The task is set for CdTe (zinc blende). At which pressure does its band gap come to 0.88 eV, within 0.01 eV? Calculations with PBE+D3 in ABINIT are used to answer this. Before these calculations, the structures had been relaxed with PBEsol. Available settings: 0, 1, 2 and 4 GPa. No other settings can be run.

The starting point is 4 GPa. There, 0.99 eV is found. Too high a value was returned by the first run. That run had been made at an extreme setting. For this reason the remaining candidates all lie on one side, and 1 GPa is taken next. The result is 0.82 eV. The last two runs are joined by a straight line. It meets the target at about 2.1 GPa. At 2 GPa, the nearest setting, 0.88 eV is found. This is within the tolerance, and the search ends.

All runs described above are listed below in the order in which they were made.

| pressure (GPa) | band gap (eV) |
|---|---|
| 4 | 0.99 |
| 1 | 0.82 |
| 2 | 0.88 |